**A search for a set band gap across crystals of space group Ama2**

We search 9 crystals of space group Ama2 for a band gap of 0.252 eV within 0.040 eV, running PBEsol in GPAW 26.7.0 on one candidate after another. The structures are relaxed with PBE first and then used as they are. The following table gives the mean atomic mass of every candidate.

| candidate | mean atomic mass (u) |
|---|---|
| SrCu2PbSe4 | 92 |
| Zn4TeSe2S | 72 |
| Cr2MoSi | 57 |
| CaCO3 | 20 |
| SrCu2SnSe4 | 81 |
| HfWN2 | 98 |
| SrTiCu2Se4 | 72 |
| KVCu2Se4 | 67 |
| TaW3 | 183 |

Within crystals of space group Ama2, a higher mean atomic mass mostly means a smaller band gap, as earlier results show. This trend steers the selection.

First, SrCu2PbSe4 yields 0.000 eV.

That is too low, so the next candidate has a lower mean atomic mass: SrCu2SnSe4, at 81 u. It gives 0.263 eV.

This crystal fits the target of 0.252 eV, and the search stops here.